## The band gap of GaInCu2O4 (C2/m) as a function of pressure

I now ask what pressure brings the band gap of GaInCu2O4 (C2/m) to 0.754 eV, allowing a tolerance of 0.009 eV. To find out, I carried out a series of AM05 calculations in VASP. The crystal structures used here had previously been relaxed with r2SCAN. Calculations are available only at the following settings: 0, 2.5, 5 and 7.5 GPa.

I started the search at 0 GPa, where the value comes out as 0.565 eV. I began at one end of the range of settings, and the result there was too low. All remaining candidates lie on the opposite side, so the second run uses 2.5 GPa. It gives 0.631 eV. The straight line through the previous two results meets the target near 7.2 GPa. I chose 7.5 GPa as the closest setting and obtained 0.752 eV. This meets the target of 0.754 eV within the tolerance, which concludes the search.